For ScInN2 (Pna2_1), the strain along [100] under uniaxial stress is varied until the mean nearest-neighbour distance comes within 0.0004 Å of 2.1033 Å, with each setting calculated in Quantum ESPRESSO at the PBEsol level. Runs are possible at the following settings only: -2.4, -1.2, 0, +1.2 and +2.4 %.

Starting at 0 %, the first result is 2.1053 Å.

The next setting is −2.4 %, since the value so far is too high and stretching a crystal usually moves its atoms apart. The run with −2.4 % returns 2.0997 Å.

From a linear estimate based on the last two results, the target is expected near −0.9 %. The closest setting that can be used is −1.2 %, where 2.1033 Å is obtained.

This result is accepted as within the tolerance, and the search is concluded.